Searching films with (11-20) faces for a wanted ionisation energy

The task is to find which of 10 films with (11-20) faces has an ionisation energy of 4.0 eV, within 0.1 eV. For this, the ionisation energy of one candidate after another is calculated with r2SCAN, using VASP.

The band gap of each candidate is known from earlier calculations and is listed in the following table.

```
candidate,crystal structure,film,band gap (eV)
MgCdS2(11-20),P3m1,8.2 Å,2.996
GaAlAs2(11-20),R3m,6.1 Å,0.596
MgGeN2(11-20),R3m,4.8 Å,0.967
Mg4Se3S(11-20),P-6m2,4.5 Å,3.211
InN(11-20),wurtzite,5.4 Å,0.560
SrZrO2(11-20),R3m,5.5 Å,0.167
MgCdAsCl(11-20),P3m1,6.6 Å,0.988
BaNa2S2(11-20),P-3m1,6.8 Å,2.524
MgZnO2(11-20),P3m1,8.2 Å,2.624
SrCuSb(11-20),P6_3/mmc,8.9 Å,1.053
```

Earlier results for films with (11-20) faces show that those with a larger band gap mostly have a higher ionisation energy. This is used to guide the choice of the next candidate. First, Mg4Se3S(11-20) is calculated, and a value of 6.1 eV is found. A smaller band gap should bring the value down, so SrCuSb(11-20) is chosen, with 1.053 eV. Its result is 3.7 eV. The value is too low. The next candidate is therefore BaNa2S2(11-20), whose band gap of 2.524 eV is larger, and 4.4 eV is found for it. Here a search is seen to end without a result. The guiding rule and the values obtained so far suggest that the wanted band gap lies between 1.053 eV and 2.524 eV. However, no remaining candidate has a band gap in this window, so no further run is made. The closest value, 3.7 eV, belongs to SrCuSb(11-20).